Finding the pressure that gives AlGaPN (R3m) a target change in volume per atom

Target: a change in volume per atom of -3.4 % for AlGaPN (R3m), within 0.2 %. I vary the pressure and calculate with PET-MAD-S 1.6, using UPET. I have no settings other than 2, 4, 6 and 8 GPa to work with.

The first run, at 2 GPa, gives -1.8 %.

I started at one end of the available settings and the value was too high. Every remaining setting lies on one side. With 4 GPa the value is -3.4 %.

That is within the tolerance, so I stop here.